The aim was a density of 8.24 g/cm³ for Zr4HfC2N3 (Cm), within 0.01 g/cm³, by varying the biaxial strain in the (001) plane. Calculations used PBE in the unnamed plane-wave code. Only -2.4, -1.6, -0.8 and 0 % are available as settings for the runs.

At 0 %, the result is 8.14 g/cm³.

It is known that stretching a crystal usually lowers its density. The result so far was too low, so the next setting was −0.8 %. This gave 8.24 g/cm³.

The target was 8.24 g/cm³, and this result is within the tolerance. The search ended after two runs.